Searching crystals that contain oxygen for a target maximum instantaneous d-shell moment

Goal of this workflow: among 9 crystals that contain oxygen, find one whose maximum instantaneous d-shell moment is within 0.08 μB of 3.08 μB. The candidates are calculated one at a time in w2dynamics 1.1.5 on the bands of Quantum ESPRESSO 7.5 at the PBEsol+DMFT level. Before these calculations, the crystal structures had been relaxed with PBEsol. The DMFT results are for the paramagnetic state at 600 K. Each candidate's maximum lasting d-shell moment is known from previous calculations and is listed below.

```
candidate,structure,max. lasting moment of a d shell (μB)
CaRh2O6,P-31m,0.441
Zn3CuO4,Pm-3m,0.924
SrMoO3,I4/mcm,0.452
CaCo2O6,P-31m,1.377
Gd2CuO4,I4/mmm,0.219
CoNi4Cu3O8,R-3m,1.634
ScCrO3,R3c,2.876
Ba2MnCu2Se2O2,I4/mmm,4.658
V2CdO6,C2/m,0.000
```

Previous results for crystals that contain oxygen show maximum instantaneous d-shell moment mostly increasing with maximum lasting d-shell moment, so the candidates are chosen with that in mind. Our first calculation is for SrMoO3, with a result of 1.75 μB. That is too low, so we move to a crystal with a larger maximum lasting d-shell moment: ScCrO3, at 2.876 μB. It gives 3.03 μB. Since the value is within the tolerance, this is the crystal the search was meant to find.